For ZnAlGaS4 (I-4), we search for the pressure that gives a mean nearest-neighbour distance of 2.273 Å, within 0.001 Å. Each run uses PBEsol in VASP. Only 0, 0.5, 1 and 2 GPa are available as settings for the runs.

Starting at 2 GPa, we obtain 2.263 Å. With the value too low, we turn to 1 GPa, because pressure usually brings the atoms closer together. This run gives 2.270 Å. A straight line through the last two runs reaches the target at about 0.57 GPa. The nearest available setting is 0.5 GPa, which gives 2.273 Å. That is within the tolerance, so no further runs are needed.